The pressure required for a given lattice parameter b of TiNiSi4 (Amm2)

The question considered here is at which pressure the lattice parameter b of TiNiSi4 (Amm2) reaches 3.55 Å, to within 0.01 Å. It is answered by calculations with MACE-MPA-0 in MACE. It should be understood that results can be obtained solely at 0, 2, 4 and 8 GPa.

Starting at 2 GPa, one obtains 3.57 Å. The value obtained so far is too high. Since pressure usually shortens the lattice parameters, the next run is made at 8 GPa, which gives 3.52 Å. According to a straight line through the last two points, the target lies at about 4.4 GPa. Of the available settings, 4 GPa is nearest. It yields 3.55 Å. The result is thus close enough to the target, and the search is complete after three runs.